Searching among crystals of three elements for a chosen density

Here we search 12 crystals of three elements for a density of 8.3 g/cm³, allowing 0.2 g/cm³. The calculations use PET-OMat-S in UPET 0.3.1 and treat one candidate at a time.

The table below lists the mean atomic mass of each candidate, which is already known.

```
candidate     structure  mean atomic mass (u)
HfTiGe2            R-3m                  92.9
TaNb7C8            P2/m                  58.0
KInS2              R-3m                  54.5
HfCoSb     half-Heusler                 119.7
YH3O3            P6_3/m                  20.0
In4CoCu3           P3m1                  88.6
In2AsP               Pm                  83.9
Ta3NbO10           Pmm2                  56.8
LiSb3O8          P2_1/c                  41.7
BaGa2Te4           Cccm                 112.5
TiAl6Mo          P4/mmm                  38.2
Co4WMo            P-6m2                  85.9
```

Among crystals of three elements, a higher mean atomic mass has mostly gone together with a higher density in earlier results. This helps us decide which candidate to try next. We begin with LiSb3O8, which gives 5.9 g/cm³. We are below the target, and a crystal with a higher mean atomic mass comes next: TaNb7C8, at 58.0 u. Its result is 8.4 g/cm³. This crystal is the one we were looking for, so the search ends here.